Goal of this search: a density of states near the Fermi level of 1.1 states/eV per atom for Al4CoPtRu2 (P4/mmm), with a tolerance of 0.1 states/eV per atom. The setting varied is thickness of a film with (110) faces. Calculations use PBEsol in VASP. We may pick from 4.2, 6.3, 8.4 and 10.5 Å. No other setting can be run.

The first run, at 6.3 Å, gives 0.8 states/eV per atom.

Too low, then. With one run, the direction is not yet clear. We try 4.2 Å next and get 1.1 states/eV per atom. This is within the tolerance. The search ends.